Which of 10 crystals that contain silicon has a transverse speed of sound of 4.375 km/s, within 0.100 km/s? To find out, we calculate the transverse speed of sound of one candidate after another with PBE in VASP 6.6.1.

Known values of the mean atomic mass for the candidates are collected in this table.

```
candidate          mean atomic mass (u)
Si3Ge (P3m1)                       39.2
Al2Ga2SiO8 (C2/m)                  26.9
Mg4SiGe (P4/mmm)                   33.0
SiGe (R-3m)                        50.4
HfSiO4 (Cmmm)                      45.1
Si3N4 (I-43d)                      20.0
Si5Ge (P3m1)                       35.5
SiGe3 (P-4m2)                      61.5
Si5SnC6 (P31m)                     27.6
TiSiSn2O8 (Immm)                   36.8
```

For crystals that contain silicon, previous results indicate that the transverse speed of sound is mostly lower where the mean atomic mass is higher. This trend is used to choose candidates.

A first calculation, for Si3N4, yields 6.617 km/s. The result lies above the target. We therefore move to a higher mean atomic mass and calculate HfSiO4 (45.1 u), which yields 4.266 km/s. A straight line through the last two results places the target at a mean atomic mass of about 43.9 u. The closest remaining candidate is Si3Ge (39.2 u), which gives 4.376 km/s. This crystal is the one sought, and the search ends with three runs in total.